Among 9 crystals of space group P3m1 that contain carbon, one with a mean nearest-neighbour distance of 1.946 Å (tolerance 0.010 Å) is sought. Each candidate is calculated separately, PET-OMat-S in UPET 0.3.1.

The mean atomic mass is already known for every candidate:

| candidate | mean atomic mass (u) |
|---|---|
| NbW3CN3 | 87.3 |
| HfTa4NbC6 | 88.9 |
| Si5Ge2SnC4 | 37.7 |
| HfNb3Mo2C3 | 76.1 |
| WMoSiC | 80.0 |
| HfMo2CN2 | 68.4 |
| NbCr2Al2MoC2 | 46.4 |
| HfSi2C3 | 45.1 |
| HfTaCN | 96.4 |

The choice of candidates follows a trend seen earlier for crystals of space group P3m1 that contain carbon. Those with a higher mean atomic mass mostly have a larger mean nearest-neighbour distance.

Run 1, HfNb3Mo2C3: 2.175 Å. The result is too high. Moving to a lower mean atomic mass, HfSi2C3 at 45.1 u gives 1.945 Å. This crystal meets the target within the tolerance. The search stops here.